A shear modulus of 62.2 GPa is wanted, within 0.8 GPa. The candidates are 12 crystals of space group P-3m1 that contain palladium. Each is calculated in turn, with EAM in LAMMPS.

The volume per atom of each candidate is known from earlier calculations. The values are listed below.

```json
[
  {"candidate": "Co5Pd", "volume per atom (Å³)": 11.887},
  {"candidate": "Ni3Pd", "volume per atom (Å³)": 12.153},
  {"candidate": "Co3Pd2", "volume per atom (Å³)": 12.808},
  {"candidate": "FeNi4Pd", "volume per atom (Å³)": 11.835},
  {"candidate": "Fe5Pd", "volume per atom (Å³)": 12.481},
  {"candidate": "Fe3Pd", "volume per atom (Å³)": 12.783},
  {"candidate": "Fe3Co2Pd", "volume per atom (Å³)": 11.949},
  {"candidate": "Ni5Pd", "volume per atom (Å³)": 11.764},
  {"candidate": "CoCuPd", "volume per atom (Å³)": 12.841},
  {"candidate": "FePd", "volume per atom (Å³)": 13.422},
  {"candidate": "Ni2Pd", "volume per atom (Å³)": 12.482},
  {"candidate": "NiPd", "volume per atom (Å³)": 13.153}
]
```

Earlier results for crystals of space group P-3m1 that contain palladium show that those with a larger volume per atom mostly have a lower shear modulus. This is used to guide the choice.

The first candidate is NiPd. Its shear modulus comes out as 48.0 GPa. The value is too low. The next candidate, Ni3Pd, has a smaller volume per atom (12.153 Å³). For it, 55.3 GPa is obtained. This is too low. So a crystal with a smaller volume per atom is taken next: FeNi4Pd, with 11.835 Å³. It gives 58.6 GPa. The result is too low. A smaller volume per atom is therefore sought. Ni5Pd is chosen (11.764 Å³), and it gives 62.1 GPa. This crystal is accordingly the one looked for, and no further crystals are examined.